### Searching crystals that contain chlorine for a target density

Which of 9 crystals that contain chlorine has a density of 2.385 g/cm³, within 0.080 g/cm³? We calculate the density for one candidate at a time, using PBEsol in VASP.

The table below gives the known mean atomic mass of every candidate.

```json
[
  {"candidate": "RbCl (CsCl type)", "mean atomic mass (u)": 60.46},
  {"candidate": "TiClO (Pmmn)", "mean atomic mass (u)": 33.11},
  {"candidate": "Mg2PCl (R-3m)", "mean atomic mass (u)": 28.76},
  {"candidate": "Cs2InAgCl6 (Fm-3m)", "mean atomic mass (u)": 70.12},
  {"candidate": "CuCl (wurtzite)", "mean atomic mass (u)": 49.50},
  {"candidate": "NaZnCl3 (cubic perovskite)", "mean atomic mass (u)": 38.94},
  {"candidate": "HCl (Fmmm)", "mean atomic mass (u)": 18.23},
  {"candidate": "CaSnCl6 (R-3m)", "mean atomic mass (u)": 46.44},
  {"candidate": "Cu2GeCl4 (I4/mmm)", "mean atomic mass (u)": 48.79}
]
```

Earlier results for crystals that contain chlorine show a trend. Those with a higher mean atomic mass mostly have a higher density. I used this to choose the next candidate.

Our first candidate is TiClO, with a calculated density of 3.358 g/cm³. The result is above the target. The next candidate should have a lower mean atomic mass. We choose HCl, at 18.23 u. It gives 1.588 g/cm³. A linear estimate from the last two results gives a mean atomic mass of about 24.93 u. Mg2PCl is the closest of the remaining candidates, with 28.76 u. It gives 2.401 g/cm³. It meets the target within the tolerance. The search needed three runs to find this crystal.